**Choice of the biaxial strain in the (100) plane for a wanted minimum optical phonon frequency in KMgAs (P4/nmm)**

The minimum optical phonon frequency of KMgAs (P4/nmm) is to be brought to 101.9 cm⁻¹, within 0.6 cm⁻¹. The required biaxial strain in the (100) plane is found by runs with PBE, done in VASP. Runs are possible only at -3, -1.5, 0, +1.5 and +3 %.

First, 0 % is tried. It gives 97.6 cm⁻¹. The value is too low. Which way to go cannot be told from one run. A second run at +1.5 % gives 94.5 cm⁻¹. The last two runs are joined by a straight line. It meets the target at about -2.1 %. At -1.5 %, the nearest setting, 99.7 cm⁻¹ is found. The target is placed at about -2.8 % by a straight line through the last two runs. The run at -3 %, the nearest setting, gives 102.0 cm⁻¹. The result is close enough to 101.9 cm⁻¹, and the search is complete.